For Co5Re3 (Pmm2), the goal is a maximum atomic spin moment of 1.371 μB within 0.005 μB, and PBEsol calculations in GPAW are used to find the biaxial strain in the (010) plane that achieves it. Only the settings -2.4, -1.2, 0, +1.2 and +2.4 % were available for the calculations, and any answer must be drawn from them.

We begin at 0 %, which yields 1.348 μB.
This is too low, and a single run does not show which way to go, so a second run is made at +1.2 %. It gives 1.373 μB.
That is close enough to the target of 1.371 μB, and the search is complete after two runs.
Between the calculated points, a value of exactly 1.371 μB would correspond to about +1.10 %.